Our question: which of 11 crystals of space group Imm2 that contain phosphorus has a bulk modulus of 82 GPa, within 1 GPa? We calculate the bulk modulus for one candidate at a time, with PBEsol in the unnamed code.

Each candidate's volume per atom is known from earlier calculations. The table lists them.

| candidate | volume per atom (Å³) |
|---|---|
| Al5AsP3N | 18.297 |
| Al5AsP4 | 20.911 |
| GaIn4As2P3 | 25.350 |
| GaIn2P3 | 23.510 |
| Ga5SbAs2P2 | 22.670 |
| Ga2SbAsP2 | 22.321 |
| Ga3AsP2 | 20.912 |
| Ga5AsP3N | 18.528 |
| Al2Ga2InP5 | 21.233 |
| In5AsP3N | 23.555 |
| In5Sb2P3 | 28.733 |

We can use a trend seen in crystals of space group Imm2 that contain phosphorus. Those with a larger volume per atom mostly have a lower bulk modulus. Candidate one is GaIn4As2P3, with a result of 64 GPa. To bring the value up, the next candidate has a smaller volume per atom: Al2Ga2InP5 (21.233 Å³). The result is 82 GPa. So this is the crystal that matches the target of 82 GPa. The search ends.